The question addressed here is which of 10 crystals of space group P6_3/mmc that contain carbon has a density of states near the Fermi level of 0.427 states/eV per atom, within 0.010 states/eV per atom. The density of states near the Fermi level is calculated with r2SCAN in VASP for one candidate at a time. Before these calculations were carried out, the crystal structures had been relaxed with a different method, PBEsol.

The mean atomic mass of each candidate is already known and is listed in the table below.

```
candidate  mean atomic mass (u)
NbC                        52.5
Ti2AlC                     33.7
Nb2CS                      57.5
Nb2AlC                     56.2
NbMnC2                     43.0
TiC                        29.9
InC                        63.4
GaMo2C                     68.4
Cr2AlC                     35.7
Nb2InC                     78.2
```

Earlier results for crystals of space group P6_3/mmc that contain carbon show that those with a higher mean atomic mass mostly have a higher density of states near the Fermi level, and this trend guides the choice of candidates. For the first candidate, TiC, the result is 0.105 states/eV per atom. Since this is too low, a crystal with a higher mean atomic mass is taken next: InC, with a mean atomic mass of 63.4 u, which gives 0.426 states/eV per atom. With this result, the crystal in question is identified as the one that was sought, after two runs in total.